**Strain along [0001] under uniaxial stress required for a target band gap in GaS (R3m)**

The question is which strain along [0001] under uniaxial stress brings the band gap of GaS (R3m) to 1.74 eV, within 0.02 eV. Calculations with PBE+D3(BJ) in GPAW answer it. Runs are available only at 0, +1.2, +2.4 and +3.6 %.

The first run, at 0 %, gives 1.50 eV. The first run used the setting at one end of the range, and its value came out too low. That leaves only the settings on one side, so +2.4 % is tried next. It gives 1.68 eV. A straight line through the last two runs reaches the target at about +3.2 %. The nearest available setting, +3.6 %, gives 1.77 eV. The search stops with no accepted setting. The results for +2.4 % and +3.6 %, which are neighbouring settings, enclose the target of 1.74 eV, but both miss the tolerance. +3.6 % gives the nearest value, 1.77 eV. A linear estimate places the target near +3.2 %.